Which strain along [010] under uniaxial stress brings the transverse strain of WMo2S6 (Cm) to -0.31 %, give or take 0.03 %? The calculations below, done with PBE+D3(BJ) in VASP 6.6.1, settle it. As for the grid, it covers -1.5, -0.75, +0.75 and +1.5 % and nothing in between, since no other settings could be run.

I began at +0.75 % and got -0.16 %.

Here the physics helps: a crystal that is stretched in one direction usually shrinks across it. With the current value too high, the search moves to +1.5 %, giving -0.32 %.

This one is within tolerance: -0.32 % at +1.5 %. That makes two runs in all.